Runs with LDA in VASP 6.6.1 were used to locate the pressure at which the lattice parameter a of Hf2TiMoO8 (Pmm2) equals 3.433 Å to within 0.002 Å. We can run the calculations at 0, 4, 8 and 16 GPa and at no other setting.

I started at 16 GPa, which gives 3.409 Å.

So far the value is too low. The next setting follows from the fact that pressure usually shortens the lattice parameters, which points to 8 GPa. Its result is 3.433 Å.

With this result inside the tolerance, the search is complete after two runs.